**How the share of Cd replaced by Hg changes the lattice parameter a of CdTe (zinc blende)**

Our task concerns CdTe (zinc blende). We look for the share of Cd replaced by Hg at which its lattice parameter a is 6.563 Å, within 0.001 Å. The calculations use r2SCAN and run in VASP. Only the following settings can be chosen for a run: 0, 25, 50, 75 and 100 %.

Let us start with 100 %. The result is 6.579 Å. The first run sat at one end of the range of settings, and its result came out too high. That leaves settings on one side only. The next run, at 50 %, gives 6.567 Å. From the last two runs, a linear estimate gives about 33 %. The nearest available setting is 25 %. It yields 6.563 Å. We have hit the target within the tolerance. The search is over.